Which of 10 crystals that contain lead has a formation energy of -3.10 eV/atom, within 0.10 eV/atom? To answer this, the formation energy was calculated one candidate at a time using r2SCAN in GPAW. Each candidate is listed below together with its mean atomic mass, which was known in advance.

```
candidate	mean atomic mass (u)
Ba3Al2Pb2 (Immm)	125.8
LaNbPb2O6 (Pmm2)	74.2
Cs2HgPbBr6 (P4/mmm)	115.3
Cs2Pb2Br5Cl (I4/mmm)	111.5
SiPb3 (P-4m2)	162.4
ScTaPb2O6 (Fm-3m)	73.6
ZnCu2PbSe4 (I-42m)	89.4
BaZr2PbO6 (Cmcm)	62.3
BeCdSnPbAs4 (I-4)	93.4
SrCuPbO3 (C2/c)	67.7
```

Since earlier results for crystals that contain lead show that a higher mean atomic mass generally comes with a higher formation energy, this was used as a guide in the search. I started with SiPb3, and its formation energy comes out as 0.31 eV/atom. This is too high, so the next candidate should have a lower mean atomic mass: SrCuPbO3, with a mean atomic mass of 67.7 u, which gives -1.60 eV/atom. The result is too high, which points to a lower mean atomic mass. The next candidate is therefore BaZr2PbO6, with a mean atomic mass of 62.3 u, and it gives -3.14 eV/atom. Since this result lies within the tolerance, this crystal is the one being looked for, and the search was complete after three runs.